# Screening crystals of space group P1 for a given band gap

This section looks for a band gap of 2.867 eV, within 0.100 eV, among 11 crystals of space group P1. We compute the band gap of each candidate separately, with PBEsol in CP2K 2026.2. Before these calculations, the structures were relaxed with a different method, r2SCAN. The known mean atomic mass of the candidates is as follows.

```
candidate    mean atomic mass (u)
Rb2Au2ICl5                  86.90
Zr3HfO8                     48.35
Li4AlGa3O8                  24.49
CdHg5Te6                   156.75
ZnCu2SnSe3S                 72.52
CdHg5S6                    108.98
CdHg5Se6                   132.43
Zn4TeSe2S                   72.39
TaNb5O15                    42.16
ZrSi3Ge2O12                 28.48
Al4In2WO12                  37.55
```

The choice follows a trend seen in earlier results for crystals of space group P1. Those with a higher mean atomic mass mostly have a smaller band gap.

We start with ZnCu2SnSe3S. The calculated band gap is 0.000 eV. The result is too low. We turn to a lower mean atomic mass and choose Li4AlGa3O8 (24.49 u). It yields 3.580 eV. By a straight line through the last two results, the target needs a mean atomic mass of about 34.06 u. We pick Al4In2WO12, whose mean atomic mass of 37.55 u is closest. It gives 2.873 eV. This is the answer. Al4In2WO12 reaches 2.873 eV and meets the target after three runs.